The question is which share of P replaced by Sb brings the mean nearest-neighbour distance of Al2Ga4P3N3 (Pm) to 2.079 Å within 0.007 Å. It is answered by runs with PBEsol in the unnamed plane-wave code. Results can be obtained at 0, 33.3, 66.7 and 100 % only.

The first run, at 33.3 %, gives 2.062 Å. This is too low. One run does not show which way to go, so a second run follows at 0 %. It gives 2.050 Å. A straight line through the last two runs reaches the target near 80 %. The nearest available setting is 66.7 %, which gives 2.081 Å. This meets the target of 2.079 Å. The search took three runs.